We want to find the biaxial strain in the (001) plane at which Cd2SeS (Pmn2_1) has a volume per atom of 27.20 Å³, give or take 0.01 Å³. To get there we run r2SCAN calculations in VASP 6.6.1. The settings we can run are 0, +0.5, +1 and +1.5 %, and those are the only ones available to us.

A first run at 0 % gives 27.18 Å³.

The value so far is too low. We know that stretching a crystal usually gives it more volume, so the next setting should be on the side this points to. That is +0.5 %, and it gives 27.24 Å³.

The target lies between the results for 0 % and +0.5 %, which are neighbouring settings, but neither result is within the tolerance. The closest is 0 %, with 27.18 Å³. A straight line between the two results reaches 27.20 Å³ at about +0.17 %.